We look among 14 crystals of two elements for one with a minimum direct gap of 1.589 eV, within 0.200 eV. The minimum direct gap is calculated for one candidate at a time, with r2SCAN+D4 in the unnamed plane-wave code. Earlier calculations give the volume per atom of each candidate:

| candidate | structure | volume per atom (Å³) |
|---|---|---|
| AlAs | zinc blende | 22.66 |
| ZnS | zinc blende | 19.36 |
| SiO2 | P4_12_12 | 13.69 |
| SiO2 | C222_1 | 14.44 |
| CdTe | wurtzite | 34.82 |
| GaSe | Pnnm | 25.77 |
| Ga2O3 | R-3 | 9.99 |
| Ag2S3 | Fdd2 | 22.62 |
| MgTe | R3m | 33.43 |
| ZnS | P6_3mc | 19.35 |
| InSe | Pnnm | 26.77 |
| Ga2Te5 | I4/m | 31.69 |
| Sb2S3 | Pnma | 24.89 |
| As2S3 | C2/m | 22.02 |

Earlier results for crystals of two elements show that a larger volume per atom mostly goes with a smaller minimum direct gap. This guides the choice. The search begins with ZnS (zinc blende), which gives 2.754 eV. Too high, so a crystal with a larger volume per atom is tried: Sb2S3, at 24.89 Å³, which gives 1.627 eV. The tolerance is met. The search is complete after two runs.